Task: find which of 10 crystals of two elements had a maximum zone-centre phonon frequency without LO shift of 248.5 cm⁻¹, within 30.0 cm⁻¹. The maximum zone-centre phonon frequency without LO shift was calculated with r2SCAN+D3(BJ) in the unnamed code, one candidate at a time.

Values of mean nearest-neighbour distance from earlier calculations, one per candidate:

| candidate | structure | mean nearest-neighbour distance (Å) |
|---|---|---|
| PtS2 | CdI2 type | 2.39 |
| Sc2Se3 | C2/m | 2.63 |
| MgCl2 | CdI2 type | 2.50 |
| CdP2 | Pna2_1 | 2.29 |
| BeO | P4_2/mnm | 1.61 |
| HC2 | P2_1/c | 1.19 |
| WSe2 | Pmn2_1 | 2.54 |
| CdS | P6_3mc | 2.53 |
| Sb2Se3 | Pnma | 2.64 |
| Ge3N4 | P6_3/m | 1.83 |

Previous results for crystals of two elements had shown that the maximum zone-centre phonon frequency without LO shift was mostly lower where the mean nearest-neighbour distance was larger. This was used to pick candidates.

First candidate: CdS. Its maximum zone-centre phonon frequency without LO shift came out as 302.4 cm⁻¹. The last result was above the target. Next was Sc2Se3, chosen for its larger mean nearest-neighbour distance of 2.63 Å, and it gave 306.4 cm⁻¹. The result for Sc2Se3 moved away from the target, against the rule of thumb, so the mean nearest-neighbour distance was not all that counted. The search went on. Result too high. Moved to a larger mean nearest-neighbour distance with Sb2Se3 (2.64 Å): 231.6 cm⁻¹. Its result lay within the tolerance, so this was the crystal looked for. The search ended after three runs.